For Ba2TaFeO6 (P4/mmm), we search for the strain along [110] under uniaxial stress that gives a volume per atom of 13.767 Å³ within 0.009 Å³, using CHGNet 0.3.0 in the chgnet package. For this question, the data set offers runs at -4.5, -3, -1.5 and 0 % and nowhere else.

We start at −1.5 % and obtain 13.837 Å³. The value so far is too high. Since stretching a crystal usually gives it more volume, the search moves to −4.5 %, which gives 13.720 Å³.

From a linear estimate through the last two points, the target lies near −3.3 %. We take −3 %, the nearest setting, and get 13.765 Å³. With this result inside the tolerance, the search is complete.